I wanted to find the pressure at which the volume per atom of BeTe (zinc blende) reaches 19.78 Å³, within 0.10 Å³, using PBE calculations in the unnamed plane-wave code. Only the settings 0, 0.7, 7.5 and 10 GPa are open to me for calculations.

I began with a run at 0 GPa, which gave 22.71 Å³. So far the result is too high. It is known that pressure lowers the volume per atom. On that basis I continued with 7.5 GPa, which gave 20.40 Å³. From a straight line through the last two runs I expected the target near 9.51 GPa. The run at 10 GPa, the nearest setting, gave 19.84 Å³. The result lies within the tolerance of the target, so no further runs are needed.